# Tuning the volume per atom of AlNiCu3 (Cm) by share of Cu replaced by Ag

The question is at which share of Cu replaced by Ag the volume per atom of AlNiCu3 (Cm) reaches 15.593 Å³, within 0.200 Å³. I answer it with EAM calculations in LAMMPS 22 Jul 2025. The set of settings I can compute is fixed to 0, 33.3, 50, 83.3 and 100 %, and no other setting can be checked.

The first run, at 100 %, gives 15.922 Å³.

Because the starting setting was already at the edge of the range and its result was too high, the search can only move in one direction. I take 83.3 % and obtain 15.483 Å³. That meets the target of 15.593 Å³ within the tolerance, and the search ends after two runs.